### Screening of films that contain indium for a chosen surface energy

Which of 14 films that contain indium has a surface energy of 0.648 J/m², within 0.060 J/m²? To answer this, the surface energy was calculated for one candidate at a time with SevenNet-l3i5+D3(BJ) in SevenNet.

Listed below is the mean nearest-neighbour distance for each candidate, as known from earlier calculations.

| candidate | crystal structure | film | mean nearest-neighbour distance (Å) |
|---|---|---|---|
| Al2In3As3P2(11-20) | R3m | 8.3 Å | 2.469 |
| AlInAsP(010) | Cc | 8.2 Å | 2.425 |
| ScGaIn2N4(11-20) | R-3m | 4.8 Å | 2.108 |
| GaInO3(0001) | R-3 | 4.7 Å | 2.013 |
| InSb(10-10) | wurtzite | 7.9 Å | 2.832 |
| AlInCu2O4(010) | C2/m | 6.0 Å | 1.864 |
| InGaZnO4(11-20) | R3m | 5.0 Å | 1.953 |
| YSc2In2N5(100) | C2/m | 4.7 Å | 2.102 |
| InCuSe2(110) | I-42d | 6.2 Å | 2.415 |
| ScZnInO4(11-20) | R3m | 8.6 Å | 2.004 |
| CuInS2(110) | I-42d | 9.9 Å | 2.306 |
| InCuO2(11-20) | P6_3/mmc | 8.3 Å | 1.909 |
| AlIn2AsP2(010) | Cm | 6.2 Å | 2.438 |
| GaInS3(10-10) | R32 | 3.7 Å | 2.375 |

Since, for films that contain indium, a larger mean nearest-neighbour distance has mostly been found together with a lower surface energy, this trend served as a guide for the choice. For GaInO3(0001), the first candidate, the result is 1.411 J/m². Too high. A crystal with a larger mean nearest-neighbour distance is chosen, GaInS3(10-10) (2.375 Å), and gives 0.225 J/m². The linear estimate based on the last two results is a mean nearest-neighbour distance of about 2.246 Å. Of the candidates not yet calculated, CuInS2(110) (2.306 Å) lies nearest and yields 0.651 J/m². This crystal is therefore the one sought, and the search ends here.